**Screening crystals that contain gallium for a target minimum direct gap**

Using VASP with G0W0@PBEsol, the minimum direct gap is calculated for one of 10 crystals that contain gallium after another, until one comes within 0.100 eV of 4.629 eV. All calculations start from structures that had already been relaxed with LDA. The mean atomic mass of each candidate is already known and listed below.

```
candidate  structure  mean atomic mass (u)
AlGaO3           R3c                  28.9
Ga3AlN4         P3m1                  36.5
GaAlAs2          R3m                  61.6
GaAlAs2        P-4m2                  61.6
AlGa2N3         P3m1                  34.7
AlGa3SbP3       Pmm2                  56.4
GaAlP2         P-4m2                  39.7
GaAlSb2        P-4m2                  85.1
Ga3SbAsP        Imm2                  72.8
GaAlN2         P-4m2                  31.2
```

Earlier results for crystals that contain gallium show that those with a higher mean atomic mass mostly have a smaller minimum direct gap, which helps guide the choice. A first calculation for AlGa3SbP3 yields a minimum direct gap of 1.348 eV. That is too low, so the next candidate has a lower mean atomic mass: AlGaO3, with 28.9 u. It gives 6.615 eV. From a straight line through the last two points, the target corresponds to a mean atomic mass of roughly 39.3 u. Among the remaining crystals, GaAlP2 with 39.7 u comes closest. It gives 2.244 eV. A linear estimate from the last two results points to a mean atomic mass of about 33.8 u. AlGa2N3, at 34.7 u, is the nearest of those left, and its result is 3.840 eV. A linear estimate based on the last two results gives a mean atomic mass of about 32.2 u. Since GaAlN2 is nearest among those left, at 31.2 u, it is calculated next and gives 4.564 eV. So this is the crystal in question, and the search stops after five runs.